Finding the biaxial strain in the (001) plane that gives NiCu3Ag2Sn2 (Amm2) a target density

Task: find the biaxial strain in the (001) plane at which the density of NiCu3Ag2Sn2 (Amm2) reaches 9.52 g/cm³, within 0.01 g/cm³. Each run calculates the density with PBEsol in VASP. The available settings are -2, -1, 0, +1 and +2 %. Runs at other settings are not possible.

A first run at 0 % yields 9.65 g/cm³. The current value is too high. Since stretching a crystal usually lowers its density, the next run uses +1 %, which gives 9.58 g/cm³. Drawing a straight line through the last two runs puts the target at about +1.9 %. The run at +2 %, nearest to it, gives 9.52 g/cm³. That is close enough to 9.52 g/cm³, and no further runs are made.